### Band gap of crystals that contain sulfur: search for a set value

Task: among 8 crystals that contain sulfur, find one with a band gap of 0.681 eV (tolerance 0.060 eV). Method: PBE0, in the unnamed code, one candidate per run. Structures: relaxed with PBEsol before these calculations.

The table gives the known mean atomic mass of each candidate.

<table>
<tr><th>candidate</th><th>mean atomic mass (u)</th></tr>
<tr><td>TiZnCu2S4 (I-4)</td><td>46.1</td></tr>
<tr><td>WS3 (P4/ncc)</td><td>70.0</td></tr>
<tr><td>In4SeS3 (Pm)</td><td>79.3</td></tr>
<tr><td>Zn5HgSe2S4 (Cm)</td><td>67.8</td></tr>
<tr><td>Sn3Pb3SeS5 (Cm)</td><td>101.4</td></tr>
<tr><td>Zn3SeS2 (Cm)</td><td>56.5</td></tr>
<tr><td>NaY2CuS4 (Cmcm)</td><td>49.1</td></tr>
<tr><td>AgSbS2 (R3m)</td><td>73.4</td></tr>
</table>

The choice is guided by earlier results for crystals that contain sulfur, in which those with a higher mean atomic mass mostly have a smaller band gap.

The first candidate is Zn5HgSe2S4. Its band gap: 3.056 eV.

The result exceeds the target. Next: In4SeS3, whose mean atomic mass is higher (79.3 u). Result: 1.967 eV.

Too high, so a crystal with a higher mean atomic mass is next: Sn3Pb3SeS5, with mean atomic mass 101.4 u. It gives 0.664 eV.

This meets the target of 0.681 eV, so the search ends with this crystal.